## Solving for share of F replaced by Br: the Debye temperature of NaF (rock salt)

For NaF (rock salt), we search for the share of F replaced by Br at which the Debye temperature equals 479.70 K within 10.00 K. All runs use PBEsol in VASP. Only 0, 25, 50, 75 and 100 % are available as settings for the runs.

A first run at 25 % returns 346.57 K. This falls short of the target, and one point cannot tell the direction. A second run at 75 % gives 241.90 K. The value drifts away from the target, so we switch to 0 %. The result is 482.28 K. This matches the target 479.70 K within the tolerance, so no further run is needed. The search uses three runs.